Target: a maximum gap near the Fermi level of 2.70 eV (tolerance 0.06 eV) for GaAlN2 (P-4m2), to be reached by adjusting the share of N replaced by O. Method PBEsol, code ABINIT. The choice of setting is restricted to 0, 6.25, 12.5 and 25 %.

A first calculation at 25 % yields 1.58 eV.

Too low at the extreme setting, so the next run moves inward. At 6.25 % the result is 2.39 eV.

The direction was right, but the step was too short. Continuing to 0 % gives 2.72 eV.

That meets the target of 2.70 eV. Search complete.

For exactly 2.70 eV, interpolation between the runs gives about 0.38 %.